## The mean nearest-neighbour distance of ZnSnAsP (I2_12_12_1) as a function of the strain along [100] under uniaxial stress

The task is to find the strain along [100] under uniaxial stress that brings the mean nearest-neighbour distance of ZnSnAsP (I2_12_12_1) to 2.454 Å, within 0.001 Å. Each run is a calculation with HSE06 in VASP. Calculations are available only at the following settings: 0, +1.2, +2.4 and +3.6 %.

The first setting is +2.4 %. It gives 2.462 Å. The current value is too high. We recall that stretching a crystal usually moves its atoms apart. This points to +1.2 % as the next setting, and the calculation gives 2.458 Å. A linear estimate from the last two results points to about 0.0 %. We take the closest setting, 0 %, and obtain 2.454 Å. The target of 2.454 Å is thus met. The search required three runs.